The goal is a volume per atom of 12.39 Å³ for CoSi2 (fluorite), within 0.02 Å³. We vary the biaxial strain in the (001) plane and calculate with r2SCAN in VASP. Calculations are available only at -1.2, 0, +1.2 and +2.4 %.

The first run, at 0 %, gives 12.50 Å³. So far the value is too high. The next setting is -1.2 %, chosen because stretching a crystal usually gives it more volume. It gives 12.40 Å³. This value is close enough to 12.39 Å³. The search is complete after two runs.